Adjusting the biaxial strain in the (0001) plane to reach a set in-plane stress in Al2AsP (R3m)

To establish the biaxial strain in the (0001) plane that gives Al2AsP (R3m) an in-plane stress of 0.7 GPa (tolerance 0.2 GPa), a series of PBEsol calculations was performed with VASP. Runs are available at -1, -0.5, +0.5 and +1 % and at no other settings.

We began at -0.5 %, which yielded -0.9 GPa. The current result was too low, and given that more stretching needs more tensile stress, the appropriate next setting was +1 %. This run returned 1.7 GPa. A linear estimate based on the last two runs places the target near +0.42 %. We therefore calculated at +0.5 %, the closest available setting, and obtained 0.8 GPa. With this value inside the tolerance, the search was concluded.